Locating a wanted substitution energy among point defects in crystals that contain lithium

Calculations with PBEsol in VASP 6.6.1 search 14 point defects in crystals that contain lithium for a substitution energy of 4.18 eV, within 0.20 eV, one candidate at a time.

The table below collects the change in volume per atom of every candidate, taken from earlier calculations.

| candidate | crystal structure | defect | change in volume (%) |
|---|---|---|---|
| Ca2LiTl | Heusler | Zn-doped, cell of 32 atoms | -0.646 |
| LiF | wurtzite | S-doped, cell of 36 atoms | 4.915 |
| Li2Mg3As2Se | P4/mmm | Bi-doped, cell of 32 atoms | 2.754 |
| KLiNb2O6 | C2 | Ti-doped, cell of 30 atoms | -1.683 |
| LiZnN | half-Heusler | Cd-doped, cell of 48 atoms | 4.234 |
| Li2Si | R-3m | As-doped, cell of 24 atoms | -0.290 |
| Li2NbBiO6 | R3 | Sn-doped, cell of 40 atoms | -1.031 |
| SrLi2 | cubic Laves | La-doped, cell of 48 atoms | -1.801 |
| Cs2LiIrC6N6 | Fm-3m | K-doped, cell of 32 atoms | -0.303 |
| LiIO3 | P6_3 | Si-doped, cell of 30 atoms | -2.734 |
| LiGaTe2 | R3m | Sn-doped, cell of 28 atoms | 2.141 |
| Li11Mg | P-6m2 | Cu-doped, cell of 48 atoms | -2.575 |
| CaLiSb | P4/nmm | Sn-doped, +1% biaxial strain in the (001) plane, cell of 24 atoms | 0.617 |
| Li5TiP3 | C2/c | Bi-doped, cell of 36 atoms | 3.558 |

Among point defects in crystals that contain lithium, a larger change in volume per atom mostly goes with a higher substitution energy, as earlier results show. The search uses this to pick candidates.

First in line is La-doped SrLi2, with a calculated substitution energy of 0.57 eV.

The value lies below the target, and Sn-doped LiGaTe2, with a larger change in volume per atom of 2.141 %, comes next. The calculation yields 0.56 eV.

For Sn-doped LiGaTe2, the value moves the wrong way despite its change in volume per atom, which shows the limits of the rule of thumb. The search continues. To raise the result, the next candidate is S-doped LiF, whose change in volume per atom of 4.915 % is larger. It gives 6.49 eV.

From the last two results, a linear estimate places the target at a change in volume per atom of about 3.834 %. We choose Bi-doped Li5TiP3, whose change in volume per atom of 3.558 % is nearest, and obtain 3.22 eV.

A linear estimate calls for a change in volume per atom of about 3.956 %. The nearest candidate still untried is Cd-doped LiZnN, at 4.234 %, and its result is 4.20 eV.

The search therefore ends with this crystal, after five runs.